## In search of the right pressure: the mean nearest-neighbour distance of Pb5SeS4 (I4/mmm)

The aim here is to find the pressure at which Pb5SeS4 (I4/mmm) attains a mean nearest-neighbour distance of 2.95 Å, to within 0.01 Å. The answer comes from calculations with r2SCAN, run in VASP. Within this study, a crystal can be computed at 0, 1.5, 3, 4.5 and 6 GPa only.

Starting at 0 GPa gives a value of 2.97 Å. It is well established that pressure usually brings the atoms closer together. As the current result was too high, the setting 1.5 GPa was the sensible next choice, and it returned 2.95 Å. The value is acceptably close to 2.95 Å, and no further runs are required.